### Searching crystals that contain antimony for a wanted electronic permittivity

Take 14 crystals that contain antimony. We look for an electronic permittivity of 6.384, with a tolerance of 0.300. We calculate one crystal after another with PBEsol in the unnamed plane-wave code.

The table below lists the band gap for each candidate. These values come from earlier calculations.

```json
[
  {"candidate": "K2TaSbO6", "structure": "Fm-3m", "band gap (eV)": 2.63},
  {"candidate": "HfRhSb", "structure": "half-Heusler", "band gap (eV)": 1.15},
  {"candidate": "ScSbO3", "structure": "R3m", "band gap (eV)": 3.29},
  {"candidate": "Ba2LuSbO6", "structure": "Fm-3m", "band gap (eV)": 3.60},
  {"candidate": "Li2YSbTe3Se", "structure": "Pm", "band gap (eV)": 0.89},
  {"candidate": "AlSbO3", "structure": "R3m", "band gap (eV)": 2.95},
  {"candidate": "CsSb4F13", "structure": "I-4", "band gap (eV)": 4.57},
  {"candidate": "ScAlSb2O6", "structure": "R3m", "band gap (eV)": 3.10},
  {"candidate": "Cs2AgSbCl6", "structure": "Fm-3m", "band gap (eV)": 1.13},
  {"candidate": "PbSb2O6", "structure": "P-31m", "band gap (eV)": 1.96},
  {"candidate": "Ba2YSbO6", "structure": "Fm-3m", "band gap (eV)": 3.96},
  {"candidate": "Cs2Ca2SbAs", "structure": "P4mm", "band gap (eV)": 1.64},
  {"candidate": "LuSbO4", "structure": "I4_1/a", "band gap (eV)": 2.23},
  {"candidate": "Mg2TaSb3O12", "structure": "Cmm2", "band gap (eV)": 1.89}
]
```

Earlier results give us a hint for crystals that contain antimony. Those with a larger band gap mostly have a lower electronic permittivity. We let this guide the choice.

The first candidate is CsSb4F13. Its electronic permittivity comes out at 2.776.

The value is below the target. Next comes a crystal with a smaller band gap: ScSbO3, at 3.29 eV. Its result is 4.862.

Use the last two results for a linear estimate. It gives a band gap near 2.36 eV. The best match left is LuSbO4, at 2.23 eV, which gives 4.818.

The rule of thumb fails for LuSbO4. Its result is further from the target. The band gap is only part of the picture. We fell short. So we pick Cs2Ca2SbAs, which has a smaller band gap of 1.64 eV. The result is 6.378.

That result falls inside the tolerance. The search ends here with this crystal, after four runs.